Here the question is which of 15 crystals of three elements reaches an effective hole mass of 1.5 mₑ, give or take 0.1 mₑ. The effective hole mass is computed for one candidate at a time, with SCAN in VASP 6.6.1. The crystal structures used here had been relaxed beforehand with PBEsol.

The table below gives the minimum direct gap for each candidate, taken from earlier calculations.

<table>
<tr><th>candidate</th><th>structure</th><th>minimum direct gap (eV)</th></tr>
<tr><td>Sc5InN6</td><td>C2/m</td><td>1.92</td></tr>
<tr><td>ScInN2</td><td>R-3m</td><td>1.94</td></tr>
<tr><td>B2PN</td><td>P3m1</td><td>1.11</td></tr>
<tr><td>Zn4CdS5</td><td>R3m</td><td>2.13</td></tr>
<tr><td>HfSn3O8</td><td>P2</td><td>2.91</td></tr>
<tr><td>HfTi3O8</td><td>P2</td><td>3.15</td></tr>
<tr><td>Pb4Se3S</td><td>I4/mmm</td><td>0.44</td></tr>
<tr><td>La4Zr3O12</td><td>R-3</td><td>4.48</td></tr>
<tr><td>ScAlN2</td><td>R-3m</td><td>1.95</td></tr>
<tr><td>AlInO3</td><td>R3c</td><td>3.07</td></tr>
<tr><td>Lu2MgO4</td><td>I4/mmm</td><td>3.95</td></tr>
<tr><td>YAlN2</td><td>R-3m</td><td>2.55</td></tr>
<tr><td>AlInAs2</td><td>Pmn2_1</td><td>1.00</td></tr>
<tr><td>InAlSb2</td><td>Pmn2_1</td><td>0.63</td></tr>
<tr><td>Mg3Zn2O5</td><td>R-3m</td><td>3.03</td></tr>
</table>

Earlier results for crystals of three elements show that those with a larger minimum direct gap mostly have a larger effective hole mass, and we use this to guide the choice. The first candidate is ScAlN2, and its effective hole mass comes out as 0.5 mₑ. Because the last result is too low, the next choice is HfTi3O8, a crystal with a larger minimum direct gap (3.15 eV). It gives 1.5 mₑ. With this result inside the tolerance, the search stops here, after two runs.